Crystals that contain tin screened for a target band gap

Among 15 crystals that contain tin, one is sought with a band gap of 1.68 eV, within 0.09 eV. Since each band gap must be calculated with PBE+D3 in SIESTA, the candidates are taken one by one. Before the present calculations, all structures were relaxed with PBEsol.

For all candidates, the mean atomic mass is known in advance:

```
candidate      structure  mean atomic mass (u)
NaLaSn2O6          I-42m                  49.5
MgSnO3               R32                  38.2
Cs4GeSnBr12         R-3m                  93.4
CdCu2SnTe2S2        Fmm2                  84.7
ZnSnO3               R-3                  46.4
Cd2Cu4Sn2Te7S         Cm                 102.6
Mg2SiSnN4            I-4                  31.4
CdCu2SnTe4         I-42m                 108.6
SiSn6O8           P6_3mc                  57.9
SnSiO4           P-42_1m                  35.1
ZnHgSnS4             I-4                  73.3
CdCu2SnS4          I-42m                  60.8
SiGe2SnO8           Immm                  35.0
ZnSnO3               R32                  46.4
ZnSnSb2            I-42d                 106.9
```

Among crystals that contain tin, a higher mean atomic mass has mostly been found together with a smaller band gap in earlier results. The search makes use of this. The calculation for NaLaSn2O6, the first candidate, yields 1.85 eV. The result exceeds the target. The next candidate therefore has a higher mean atomic mass: SiSn6O8 (57.9 u), which gives 1.66 eV. With this value the target of 1.68 eV is met within the tolerance, and this crystal is taken as the one sought.